# Adjusting pressure in FeNi3 (R-3m) until the density matches the target

I want to find the pressure at which the density of FeNi3 (R-3m) reaches 9.445 g/cm³, within 0.020 g/cm³, using EAM calculations in LAMMPS 22 Jul 2025. I can only run the calculations at 0, 3, 6, 9 and 12 GPa.

At 0 GPa the result is 8.970 g/cm³. Result is too low. From physics, pressure raises the density. Next I ran 6 GPa, and it gave 9.214 g/cm³. Drawing a straight line through the last two points puts the target near 11.7 GPa. At 12 GPa, the nearest available, the result is 9.433 g/cm³. That matches 9.445 g/cm³ within tolerance. Done.